There are 10 crystals of space group R3 to choose from. We want one whose band gap is 3.3 eV, to within 0.2 eV. The band gap is calculated for each candidate in turn, with CP2K 2026.2 at the PBE level. We did not relax the structures again here. They had already been relaxed with PBEsol.

We list the mean atomic mass of each candidate, which is already known.

```
candidate       mean atomic mass (u)
NaTiSnBiO6                     49.45
Na2Li2Ta3NbO12                 44.38
GaHgSn2O6                      60.37
MnNiBi2O6                      62.76
LaY3O6                         50.16
ZrFe2PbO6                      50.61
CrPt3Si4                       93.70
TaCr2AlSe6                     78.58
Li2WSnS6                       50.88
LaLuSc2O6                      49.98
```

In earlier results for crystals of space group R3, candidates whose mean atomic mass is higher mostly have a band gap that is smaller. We rely on this when choosing.

For GaHgSn2O6, the first candidate, we get 0.0 eV. Below target. The next choice is Na2Li2Ta3NbO12, with a lower mean atomic mass of 44.38 u. Its result is 3.2 eV. This crystal matches the target within the tolerance. The search is done.